The question taken up next concerns YNbO4 (P-4m2): which pressure gives it a mean nearest-neighbour distance of 2.0915 Å, to within 0.0004 Å? It is settled by calculations with PBE in GPAW 26.7.0. Calculations are available at 0, 4, 8 and 12 GPa and at no other settings.

Starting at 12 GPa gives a value of 2.0830 Å. It is known that pressure usually brings the atoms closer together. Given a value that is too low, the search turns to 8 GPa, where the result is 2.0850 Å.

Since the value moved towards the target without getting there, 4 GPa, further in the same direction, is tried next and gives 2.0880 Å. According to a straight line through the two most recent results, the target lies at about -0.7 GPa. Since the nearest setting available is 0 GPa, the next run is made there and gives 2.0913 Å. This lies within the tolerance of the target, and the search ends after four runs.